### Density of states near the Fermi level as a selection criterion for crystals that contain lanthanum

The task is to find, among 14 crystals that contain lanthanum, one with a density of states near the Fermi level of 1.363 states/eV per atom to within 0.030 states/eV per atom. Candidates are calculated one by one with PBEsol in Quantum ESPRESSO. Values of the mean nearest-neighbour distance from earlier calculations are given for each candidate in the table below.

| candidate | mean nearest-neighbour distance (Å) |
|---|---|
| La2PdO4 (I4/mmm) | 2.22 |
| LaScIr4 (F-43m) | 2.80 |
| LaCrAsO (P4/nmm) | 2.39 |
| LaBe (CsCl type) | 3.08 |
| La2TiNiO6 (P4/mmm) | 2.06 |
| La6AlPb (P4/mmm) | 3.46 |
| La2ZnPd (P4/mmm) | 3.15 |
| LaNi2PbS6 (Fm-3m) | 2.43 |
| KLaNb2O6 (P4/mmm) | 2.16 |
| LaAl2Ni (Cmmm) | 2.63 |
| LaCu2 (P6/mmm) | 2.68 |
| LaAl2Ge2 (P-3m1) | 2.66 |
| La2VCrO6 (R-3) | 2.05 |
| LaZn2 (Imma) | 2.75 |

The choice is guided by earlier results for crystals that contain lanthanum, in which a larger mean nearest-neighbour distance is mostly accompanied by a higher density of states near the Fermi level.

Starting with LaNi2PbS6, one obtains 0.658 states/eV per atom.

The result falls short of the target. The next candidate is therefore La2ZnPd, whose mean nearest-neighbour distance is larger at 3.15 Å, and it yields 0.971 states/eV per atom.

With the result below the target, La6AlPb follows, having a mean nearest-neighbour distance of 3.46 Å, which is larger. Its result is 1.384 states/eV per atom.

The result falls within the tolerance of the target, so this is the crystal being sought.